## Screening crystals that contain cadmium to match a target bulk modulus

In this example we had 9 crystals that contain cadmium and wanted to find one with a bulk modulus of 49 GPa, within 4 GPa. We calculated the bulk modulus with MACE-MPA-0 in MACE 0.3.16, one candidate at a time.

We began by looking up the formation energy of each candidate, which earlier calculations had already provided. These values are collected here.

\begin{tabular}{lrr}
\hline
candidate & structure & formation energy (eV/atom) \\
\hline
EuZnCdP2 & P3m1 & -0.6566 \\
Cd3AsP & Cmme & 0.0932 \\
ZnGa2In2CdO8 & Pm & -1.7268 \\
Mg3ZnCd2O6 & Pm & -1.9914 \\
CdCuO2 & P4/mmm & -0.8309 \\
LaCd2SbO6 & R-3 & -1.9695 \\
MnCdTeSe & I-4m2 & -0.4191 \\
RbCd3HgAs3 & Pmm2 & -0.1789 \\
Mg2Cd4Se3S3 & P-3m1 & -0.7717 \\
\hline
\end{tabular}

Among crystals that contain cadmium, a higher formation energy had mostly gone together with a lower bulk modulus in earlier results. This pattern helped us decide which candidate to try.

The first candidate was CdCuO2, and its bulk modulus came out as 144 GPa. We were above the target. Following the rule of thumb, we tried Cd3AsP, whose formation energy of 0.0932 eV/atom is higher. The result was 49 GPa. Its result fell within the tolerance of the target, and we ended the search after two runs.